## What pressure gives Ge2SnPbTe5 (P3m1) the density we are after

The question was at which pressure the density of Ge2SnPbTe5 (P3m1) reaches 6.85 g/cm³, to within 0.02 g/cm³. I've tried to answer it with rev-vdW-DF2 calculations in VASP 6.6.1. I should mention that I'm limited to 0, 0.5, 1 and 2 GPa, and runs at any other setting aren't possible.

At 0 GPa, the starting point, the result was 6.76 g/cm³.

Because pressure raises the density, a value that is too low tells you which side of the range to search. I therefore went to 0.5 GPa and got 6.85 g/cm³. That falls within the tolerance, so no further runs were needed.